Which of the 10 crystals of three elements has a maximum zone-centre phonon frequency without LO shift of 1029.70 cm⁻¹, within 20.00 cm⁻¹? To answer this, candidates were calculated one after another with LDA in CP2K. Values of bulk modulus for each candidate, taken from earlier calculations, are listed below.

```
candidate         bulk modulus (GPa)
In2PN (P-4m2)                  97.32
Ga2PBr (R3m)                   30.35
Al3PN2 (Imm2)                 146.70
Zn5HgS6 (P3m1)                 81.36
HgZnTe2 (R3m)                  49.75
ZnSiN2 (P3m1)                 194.54
YCu2Pb (Heusler)               95.26
GaAlSb2 (R3m)                  56.26
SiGe2Pb (P-4m2)                62.11
Al4P3N (Amm2)                  99.61
```

In previous work on crystals of three elements, crystals with a higher bulk modulus were found for the most part to have a higher maximum zone-centre phonon frequency without LO shift. This observation informed the order in which candidates were examined.

We began with HgZnTe2, for which the maximum zone-centre phonon frequency without LO shift was calculated to be 182.05 cm⁻¹. With the result below the target, the search moved to ZnSiN2, whose bulk modulus is higher at 194.54 GPa, and obtained 1017.52 cm⁻¹. As the value lies within the tolerance, this is the crystal sought, found after two runs.